13 crystals that contain oxygen. Looking for an effective hole mass of 0.8 mₑ (within 0.1 mₑ). One calculation per candidate, PBEsol in Quantum ESPRESSO 7.5. Each candidate already has a calculated band gap. The values are below.

\begin{tabular}{lr}
\hline
candidate & band gap (eV) \\
\hline
MgZn2CdSi2O8 (C2/m) & 2.23 \\
Mg2Zn3HgO6 (C2) & 0.58 \\
HfSi2SnO8 (Imm2) & 2.87 \\
ZnAl3GaCdO8 (R3m) & 2.82 \\
Ba3MgO4 (Pm-3m) & 0.52 \\
HfAl2PbO6 (I-42m) & 2.49 \\
Si2GeSnO8 (P2) & 2.87 \\
BaLi2O2 (I4\_1/amd) & 2.76 \\
Pb2OF5 (C2/m) & 0.91 \\
K3LiNb4O12 (R3m) & 2.28 \\
Hf2TiSnPb4O12 (I4mm) & 2.34 \\
LiNbO3 (R3c) & 3.50 \\
Si3CO8 (Cmmm) & 2.14 \\
\hline
\end{tabular}

Among crystals that contain oxygen, earlier results link a larger band gap to a larger effective hole mass in most cases. The choice follows this.

First calculation, HfSi2SnO8: 1.6 mₑ.

Too high. Next comes Pb2OF5, whose band gap is smaller at 0.91 eV. Its result is 1.3 mₑ.

The value is too high. With a smaller band gap of 0.52 eV, Ba3MgO4 is next and gives 0.8 mₑ.

This is the one. We stop here.